LDA calculations in CP2K are run on 13 crystals that contain tin, one at a time, until one shows a mean nearest-neighbour distance of 2.560 Å within 0.040 Å. Known values of mean atomic mass for all candidates:

| candidate | structure | mean atomic mass (u) |
|---|---|---|
| GeSn | P3m1 | 95.7 |
| Si3Sn2C | P3m1 | 55.6 |
| CuSn4 | Ccce | 107.7 |
| CuAg2Sn | P2_1/m | 99.5 |
| Ge3SnTe2S2 | P4/mmm | 82.0 |
| SiSn | P6_3mc | 73.4 |
| Mg2GeSnO4 | Cm | 38.0 |
| Hg4SnTe4Se | R3m | 151.0 |
| MgGe2SnTe5 | P3m1 | 102.9 |
| Si3Sn2C3 | Cm | 44.7 |
| SnPb2SeS2 | Imm2 | 112.7 |
| PbSnS2 | Pmm2 | 97.5 |
| ZrSnPb2O6 | R3m | 72.0 |

The choice follows a trend from earlier results for crystals that contain tin: where the mean atomic mass is higher, the mean nearest-neighbour distance is mostly larger as well. The first calculation, for Hg4SnTe4Se, gives a mean nearest-neighbour distance of 2.935 Å. The last result is above the target, so SnPb2SeS2 follows, whose mean atomic mass of 112.7 u is lower. It yields 2.884 Å. Since the value exceeds the target, we pick Ge3SnTe2S2, with a lower mean atomic mass of 82.0 u. Its result is 2.812 Å. The value is too high. Moving to a lower mean atomic mass, we take ZrSnPb2O6, whose mean atomic mass is 72.0 u, and obtain 2.087 Å. By a linear estimate, the target corresponds to a mean atomic mass of about 78.5 u. The next candidate is SiSn, nearest at 73.4 u, which gives 2.558 Å. This crystal is the match, and the search concludes.